# The minimum direct gap of crystals with the wurtzite structure compared with a target value

Which of 10 crystals with the wurtzite structure has a minimum direct gap of 1.326 eV, within 0.090 eV? The minimum direct gap is calculated with PBE+D4 in CP2K, one candidate at a time.

Each candidate's mean atomic mass is known from the start and appears in the following table.

```
candidate  mean atomic mass (u)
BP                        20.89
AlP                       28.98
AlSb                      74.37
CuI                       95.22
CdS                       72.23
GaP                       50.35
CdSe                      95.69
CdTe                     120.00
InP                       72.90
AlN                       20.49
```

Earlier data on crystals with the wurtzite structure show a tendency that helps here. Those with a higher mean atomic mass mostly have a smaller minimum direct gap, and the next candidate is chosen accordingly.

For BP, the first candidate, the calculated minimum direct gap is 2.792 eV. Because this is too high, we try CdS, which has a higher mean atomic mass (72.23 u), and obtain 1.173 eV. The value is too low. A lower mean atomic mass should help, so GaP (50.35 u) is next. Its result is 1.380 eV. This crystal meets the target of 1.326 eV, and the search stops after three runs.